### A search among crystals of space group Cmcm for a given formation energy

Among 15 crystals of space group Cmcm, one with a formation energy of −1.195 eV/atom, within 0.100 eV/atom, is sought. Calculations with PBEsol in VASP 6.6.1 are run one candidate at a time.

The candidates and their known mean atomic masses are listed below.

```
candidate  mean atomic mass (u)
TiTa2C3                    74.3
ZrCoH3                     30.6
CdAl2O4                    32.9
BaCaSO                     56.4
NaIO2F2                    36.6
Co6Rh                      65.2
RbBF4                      28.7
Ca4SbPO                    47.0
CoHSe2                     54.5
CsCuCl2                    66.8
VCdO3                      42.3
Ag2AuCl3                   86.5
Fe2CoNi                    57.3
Ca4BiAsO                   65.7
CdAgPO4                    45.0
```

Among crystals of space group Cmcm, a higher mean atomic mass mostly goes with a higher formation energy. This follows from earlier results and guides the search.

The search begins with TiTa2C3. Its formation energy is −0.800 eV/atom. Since the value is too high, we move to a lower mean atomic mass. The candidate is CsCuCl2 (66.8 u), which gives −1.231 eV/atom. The value fits the target within the tolerance. The search ends after two runs.